Calculations with SevenNet-l3i5 in SevenNet locate the thickness of a film with (110) faces that brings the mean nearest-neighbour distance of BN (zinc blende) to 1.4842 Å, within 0.0030 Å. The computed data cover only the settings 5.1, 7.6, 10.2 and 12.7 Å.

A first calculation at 12.7 Å yields 1.5325 Å.

The next run uses 7.6 Å and gives 1.5135 Å. It lies on the only remaining side, because the first run, at an extreme setting, was too high.

Going further in the same direction, the run at 5.1 Å gives 1.4824 Å.

As this lies within the tolerance, no further runs are needed. The search took three runs.